The question is which of 13 crystals of four elements has a minimum direct gap of 2.34 eV, within 0.10 eV. The minimum direct gap is calculated with HSE06@PBE in GPAW, one candidate at a time. The crystal structures had been relaxed beforehand with PBE. Known values of mean atomic mass for the candidates are as follows.

```
candidate    structure  mean atomic mass (u)
ZnPb2Te2S         P3m1                127.84
KNa2SbI6          P4/m                 96.82
Mg3Zn4CdTe8         Pm                 91.73
Sr2ZrSnO6         Amm2                 48.12
ZrHfCd2O6           R3                 59.05
Zn2GeP2Br2          C2                 60.74
LaYMgO4           I4mm                 45.16
Zn3Be3Se2S4         Cm                 42.45
MgGe2PbN4           Cm                 54.10
LuAl2BiO6       P4/mmm                 53.39
YBi2ClO4        P4/mmm                 75.79
SrZr2PbO6         Amm2                 57.33
KHf2BiO6         Fm-3m                 70.11
```

Earlier results for crystals of four elements show that those with a higher mean atomic mass mostly have a smaller minimum direct gap, and this guides the choice of candidates. First, Zn3Be3Se2S4 is calculated, giving a minimum direct gap of 3.96 eV. A value that is too high calls for a higher mean atomic mass, so KHf2BiO6, whose mean atomic mass is 70.11 u, is calculated next, giving 2.30 eV. With this result the crystal sought is found, and no further candidates are examined.